### Finding a target elastic constant C12 among crystals that contain silver

Which of 12 crystals that contain silver has an elastic constant C12 of 129.3 GPa, within 6.0 GPa? We calculate the elastic constant C12 with r2SCAN in the unnamed code, one candidate at a time. Here is the formation energy for each candidate, taken from earlier calculations.

| candidate | formation energy (eV/atom) |
|---|---|
| AlCu2Ag (P-3m1) | -0.006 |
| AgAuSn2 (P-3m1) | -0.047 |
| NiAgIr2 (P4/mmm) | 0.452 |
| In2AgBiSe2 (I-4m2) | -0.324 |
| ZnCd2Ag (Heusler) | 0.045 |
| Ag2O (Pn-3m) | -0.149 |
| AlCuAg (half-Heusler) | 0.128 |
| AgInTe2 (I-42d) | -0.375 |
| Cu2AgRh (P4/mmm) | 0.107 |
| Al5AgWMo (P4/mmm) | -0.100 |
| CuAgRu (P3m1) | 0.353 |
| NiAgSn2 (P-3m1) | -0.064 |

Earlier results for crystals that contain silver give a useful rule. A higher formation energy mostly comes with a higher elastic constant C12. So the formation energy guides the choice.

First candidate: Cu2AgRh. Result: 61.8 GPa. Too low. We move to a higher formation energy and pick NiAgIr2, whose formation energy is 0.452 eV/atom. This gives 214.2 GPa. A straight line through the last two results puts the target at a formation energy of about 0.260 eV/atom. Of the remaining candidates, CuAgRu comes nearest (0.353 eV/atom). It gives 179.2 GPa. This is too high. So the next crystal should have a lower formation energy. We take AlCuAg, with formation energy 0.128 eV/atom. It gives 88.4 GPa. The search ends here without a match. The results so far and the search rule place the wanted formation energy between 0.128 eV/atom and 0.353 eV/atom. No untried candidate falls in that range. The closest result is that of AlCuAg, at 88.4 GPa.